The question addressed is at which strain along [11-20] under uniaxial stress the effective hole mass of Ca3P2 (P-3m1) comes to 0.479 mₑ, within 0.007 mₑ. It is answered with PBEsol calculations in VASP 6.6.1. No settings other than -2, -1, 0, +1 and +2 % can be used for runs.

A value of 0.368 mₑ results from the initial run at +2 %. 0 % was chosen next and gave 0.424 mₑ. It was selected because the first run, made at an extreme setting, gave a value that was too low, which leaves only the settings on one side. The last two runs, joined by a straight line, point to about -2.0 %. The nearest setting that can be used is -2 %, where 0.498 mₑ is found. The target lies between the results at -2 % and 0 %, so -1 % is run next. It gives 0.463 mₑ. Neither -2 % nor -1 % gives a result within the tolerance, although the target of 0.479 mₑ lies between them and no setting exists between the two. The best of them is -1 %, at 0.463 mₑ. A straight line between their results meets 0.479 mₑ at about -1.5 %.